Suppose we want the band gap of Si2GeO6 (C222) to be 4.183 eV, give or take 0.010 eV. What biaxial strain in the (010) plane is needed? Calculations with PBE, using SIESTA 5.4.2, will tell us. Only the following settings are available for the runs: 0, +1, +2 and +3 %.

A first run at +2 % returns 4.026 eV. We are below the target, and we cannot tell from one result which way to go. A run at 0 % gives 4.183 eV. That falls within the tolerance, and the search is complete.